**Looking through crystals that contain magnesium for a given Young's modulus**

The question is which of 9 crystals that contain magnesium has a Young's modulus of 75.8 GPa, within 7.0 GPa. I calculated the Young's modulus for one candidate at a time, with PET-MAD-S 1.6 in UPET 0.3.1. From earlier calculations we have the mean nearest-neighbour distance for each candidate:

```json
[
  {"candidate": "Y2MgAg2Sn", "structure": "P3m1", "mean nearest-neighbour distance (Å)": 2.8899},
  {"candidate": "Ca2MgZnPd", "structure": "Imm2", "mean nearest-neighbour distance (Å)": 2.8436},
  {"candidate": "Mg2SiSnN4", "structure": "I-4", "mean nearest-neighbour distance (Å)": 1.8847},
  {"candidate": "La2MgZn", "structure": "P4/mmm", "mean nearest-neighbour distance (Å)": 3.3480},
  {"candidate": "Mg2AuN", "structure": "R3m", "mean nearest-neighbour distance (Å)": 2.2982},
  {"candidate": "MgPbTeSe", "structure": "R3m", "mean nearest-neighbour distance (Å)": 2.9398},
  {"candidate": "MgSnAsP", "structure": "I2_12_12_1", "mean nearest-neighbour distance (Å)": 2.5636},
  {"candidate": "Mg2SiSnN4", "structure": "Pc", "mean nearest-neighbour distance (Å)": 1.9048},
  {"candidate": "K6MgTe4", "structure": "P6_3mc", "mean nearest-neighbour distance (Å)": 3.1947}
]
```

For crystals that contain magnesium, earlier results link the two properties in opposite directions. Those with a larger mean nearest-neighbour distance mostly have a lower Young's modulus. I picked candidates on that basis. I started with La2MgZn, which gives 37.6 GPa. Too low, so I picked K6MgTe4, whose mean nearest-neighbour distance is smaller at 3.1947 Å. Its result is 18.0 GPa. K6MgTe4 took the result further from the target. That shows the mean nearest-neighbour distance is only a rough guide. Since the result falls short of the target, the next candidate has a smaller mean nearest-neighbour distance. I took Y2MgAg2Sn (2.8899 Å) and obtained 71.8 GPa. That settles it, after three runs in total.